Out of 14 crystals that contain caesium, I looked for one with a volume per atom of 30.4 Å³, within 0.6 Å³. Each candidate was calculated in turn using PBEsol in Quantum ESPRESSO.

The mean atomic mass was already available for all the candidates and is listed below.

| candidate | structure | mean atomic mass (u) |
|---|---|---|
| CsLi2Cl3 | Cmcm | 42.2 |
| Cs2ZrCl6 | Fm-3m | 63.3 |
| CsSrCl3 | Cmcm | 65.4 |
| Cs2PNO6 | Pm | 40.7 |
| CsNa3Cl4 | Pm-3m | 43.0 |
| CsVBr3 | P6_3/mmc | 84.7 |
| CsRbPb2Br6 | P4/mmm | 111.2 |
| Cs2SiF6 | Fm-3m | 45.3 |
| Cs2ZrF6 | P-3m1 | 52.3 |
| Cs2O | R-3m | 93.9 |
| CsNb2InO7 | P4/mmm | 49.6 |
| Cs2NbF6 | P-3m1 | 52.5 |
| Cs2SBrF6 | Fm-3m | 49.2 |
| CsMnSb | P4/nmm | 103.2 |

For crystals that contain caesium, earlier results suggest that a higher mean atomic mass usually goes with a larger volume per atom. This trend helped to decide which candidate to try next.

First, CsRbPb2Br6 was calculated, and the result is 40.3 Å³.

Since the result is too high, I moved to CsVBr3, whose mean atomic mass is lower at 84.7 u, and this gives 30.6 Å³.

The result is within the tolerance of the target, which means this is the crystal being looked for. The search took two runs.